Tuning the in-plane stress of SiC (P6_3mc) through the biaxial strain in the (0001) plane

For SiC (P6_3mc), we look for the biaxial strain in the (0001) plane that brings the in-plane stress to -11.092 GPa, allowing a deviation of 1.000 GPa, and we do so by running CHGNet 0.3.0 calculations in the chgnet package. We should keep in mind that runs are possible only at -3, -1.5, +1.5 and +3 %.

At -1.5 %, the first calculation gives a value of -5.682 GPa. To correct a value that is too high, we use the fact that more stretching needs more tensile stress. It points to -3 % as the next setting, for which we find -11.416 GPa. Since this is within the tolerance of the target, the search ends at this point.